# Selecting among crystals that contain germanium a crystal with a prescribed minimum direct gap

From 10 crystals that contain germanium, a crystal is to be identified whose minimum direct gap is 2.14 eV, within 0.10 eV. The minimum direct gap is obtained one candidate at a time from r2SCAN+rVV10 calculations in VASP 6.6.1. Prior to the calculations, each crystal structure had been relaxed with PBE. Already known for all candidates is the mean atomic mass, listed in the table below.

```
candidate,structure,mean atomic mass (u)
Hf2SiGeO8,Cmm2,48.8
SiGe3,P-4m2,61.5
GeO2,P3_121,34.9
ZrGeO4,I-4m2,38.0
Li4SiGeTe6,Cm,74.5
Li4SiGeSe6,Cm,50.2
YTaGe2O8,I-4m2,45.3
Li4SiGeS6,Cm,26.7
SiGe3,Cm,61.5
SiGeO4,Cmmm,27.5
```

Among crystals that contain germanium, the minimum direct gap has in earlier results mostly fallen as the mean atomic mass rises, and the search is guided accordingly.

The search begins with GeO2. Its minimum direct gap is calculated to be 3.71 eV. As the value exceeds the target, the next candidate should have a higher mean atomic mass. This is Hf2SiGeO8, at 48.8 u, which gives 3.17 eV. The result lies above the target. The next choice is therefore SiGe3 (P-4m2), whose mean atomic mass of 61.5 u is higher. Its result is 0.82 eV. The last two results, joined by a straight line, point to a mean atomic mass of about 54.4 u. The nearest candidate left is Li4SiGeSe6 (50.2 u), which gives 2.08 eV. This crystal is therefore the one sought, and the search ends.